## Locating, among crystals that contain phosphorus, a crystal of given minimum direct gap

Among 11 crystals that contain phosphorus, I looked for one with a minimum direct gap of 0.482 eV within 0.050 eV, calculating the minimum direct gap with optB88-vdW in SIESTA for one candidate at a time. Earlier calculations provide the formation energy for each of the candidates. These values are collected in the table below.

| candidate | formation energy (eV/atom) |
|---|---|
| Al4Sb3P (P-43m) | -0.36 |
| AlGa2AsP2 (P3m1) | -0.49 |
| Ni2P2Se3S3 (R3) | -0.23 |
| Ga6AsP5 (Cm) | -0.40 |
| La2CdP2Te (P-6m2) | -1.01 |
| Zn2GaPN4 (I-4) | -0.76 |
| La2ZnP2Te (P-6m2) | -1.02 |
| AlGaIn4P6 (P3m1) | -0.31 |
| Zn2InPN4 (I-4) | -0.57 |
| Al2GaAsP2 (P3m1) | -0.60 |
| CaCdPF (P4/nmm) | -1.96 |

I chose candidates using a trend seen in earlier results for crystals that contain phosphorus: those with a higher formation energy mostly have a smaller minimum direct gap.

The search opened with AlGa2AsP2, which yielded 1.052 eV. The result lies above the target, which calls for a higher formation energy. I took AlGaIn4P6, at -0.31 eV/atom, and its calculation gave 0.468 eV. With this result inside the tolerance, I identified this crystal as the one sought.